## Search for a target electron affinity among films that contain nitrogen

Using PBE+D3(BJ) in CP2K 2026.2, I went through 15 films that contain nitrogen one at a time to find one with an electron affinity of 4.767 eV, allowing 0.070 eV. The structures were not relaxed in these runs, as that had already been done with PBEsol. Earlier calculations had given the band gap for every candidate, listed below.

```
candidate          crystal structure    film  band gap (eV)
Si3N4(0001)                   P6_3/m   7.3 Å           1.95
Al2GaInN4(010)                    Cm   8.1 Å           1.49
GaIn2N3(11-20)                  P3m1   5.1 Å           0.60
In2AsN(11-20)                   P3m1   3.9 Å           1.39
AlBPN(010)                        Cm   6.1 Å           1.26
MgSiN2(110)                    I-42d   8.1 Å           2.51
AlGa3In2N6(10-10)               P31m   4.9 Å           0.76
GaAlN2(010)                   Pmc2_1  10.9 Å           2.33
InN(110)                 zinc blende   8.8 Å           0.48
AlGaB2N4(010)                     Cm   7.1 Å           2.13
Al2PN(11-20)                     R3m   6.9 Å           1.37
In2PN(11-20)                    P3m1   3.8 Å           1.61
LiZnN(110)              half-Heusler  10.3 Å           0.65
AlBN2(11-20)                    P3m1   5.7 Å           2.30
Ga2InN3(100)                  Cmc2_1   5.0 Å           1.17
```

I relied on a trend seen in earlier results for films that contain nitrogen: a larger band gap mostly came with a smaller electron affinity.

I started with In2AsN(11-20), which gave 3.692 eV. Too low, so I moved to a smaller band gap and tried InN(110), whose band gap is 0.48 eV. The result was 4.708 eV. That matched the target of 4.767 eV within the tolerance, which made this crystal the answer.